# Finding a crystal with a wanted electron affinity among sheets that contain lead

Among 10 sheets that contain lead, which reaches an electron affinity of 4.197 eV to within 0.080 eV? Calculations with Quantum ESPRESSO at the rev-vdW-DF2 level, one crystal at a time, decide it.

The table lists the mean nearest-neighbour distance of each candidate, taken from earlier calculations.

```
candidate	form	mean nearest-neighbour distance (Å)
PbPTe3	2 layers	2.611
AgPb4ClO4	single layer	2.311
HgPbTe2	single layer	2.913
PbCl2	turned 180°, Cl over Cl	2.924
BaSn2PbF8	single layer	2.233
GePbS3	2 layers	2.334
PbBrF	single layer	2.754
PbBi2Te4	parallel, Te over Bi	3.144
SnPbI6	single layer	2.951
SnPbBr4	single layer	3.020
```

Earlier results show that, for sheets that contain lead, the electron affinity is mostly larger when the mean nearest-neighbour distance is larger. This guides which candidate comes next.

Starting with AgPb4ClO4, the electron affinity comes out as 2.974 eV. Below the target, hence PbBrF next, whose mean nearest-neighbour distance of 2.754 Å is larger. Result: 4.342 eV. A straight line through the last two results puts the target at a mean nearest-neighbour distance of about 2.707 Å. Closest among those left is PbPTe3 (2.611 Å), which gives 4.353 eV. Contrary to the rule of thumb, PbPTe3 moved the result away from the target. The mean nearest-neighbour distance alone does not decide, and the search continues. Since the value is too high, we pick GePbS3 with its smaller mean nearest-neighbour distance (2.334 Å) and obtain 4.229 eV. That is within tolerance. This crystal is the one looked for, and the search ends.